Finding a chosen maximum zone-centre phonon frequency without LO shift among crystals of space group R3m

Which of 12 crystals of space group R3m has a maximum zone-centre phonon frequency without LO shift of 480.38 cm⁻¹, within 30.00 cm⁻¹? The maximum zone-centre phonon frequency without LO shift is calculated for one candidate at a time. The calculations use PBEsol in the unnamed plane-wave code. Earlier calculations give the volume per atom of each candidate. The table lists them.

| candidate | volume per atom (Å³) |
|---|---|
| TaWC | 12.94 |
| ZnCdO2 | 13.78 |
| HfNbC | 14.84 |
| Sr2CdPt | 34.76 |
| Si4Ge | 20.52 |
| Ta2AlC | 14.12 |
| WMoN | 11.83 |
| Si3Sn | 23.32 |
| Ga2In5As7 | 26.62 |
| AgCSN | 21.68 |
| VGa3O7 | 11.93 |
| TaWMoC2 | 11.83 |

The choice is guided by earlier results. In crystals of space group R3m, the volume per atom and the maximum zone-centre phonon frequency without LO shift mostly move in opposite directions. A larger volume per atom points to a lower maximum zone-centre phonon frequency without LO shift.

1. The first calculation is for AgCSN. It gives a maximum zone-centre phonon frequency without LO shift of 2163.89 cm⁻¹.
2. The result is above the target. A crystal with a larger volume per atom is needed. Sr2CdPt has a volume per atom of 34.76 Å³, and it gives 167.90 cm⁻¹.
3. The value falls short. So the search moves to a smaller volume per atom. Next is Ga2In5As7, with 26.62 Å³. It yields 249.67 cm⁻¹.
4. The value is too low. The next crystal, Si3Sn, has a smaller volume per atom: 23.32 Å³. It gives 464.88 cm⁻¹.

That is close enough to 480.38 cm⁻¹. So this crystal is the answer. It took four runs.